Control of the maximum zone-centre phonon frequency without LO shift of Zn2SeS (P-4m2) by biaxial strain in the (001) plane

This search seeks the biaxial strain in the (001) plane at which the maximum zone-centre phonon frequency without LO shift of Zn2SeS (P-4m2) equals 297.82 cm⁻¹ within 0.60 cm⁻¹, computed with PBEsol in VASP 6.6.1. Calculations are available only at -2.4, -1.6, -0.8 and 0 %.

The first run, at 0 %, gives 286.23 cm⁻¹.

The opening run at an extreme setting came out too low, which leaves settings on one side only. At -0.8 %, the value is 290.09 cm⁻¹.

A linear estimate from the last two runs points to about -2.40 %. We run the nearest setting, -2.4 %, and obtain 297.60 cm⁻¹.

This meets the target of 297.82 cm⁻¹ within tolerance, ending the search after three runs.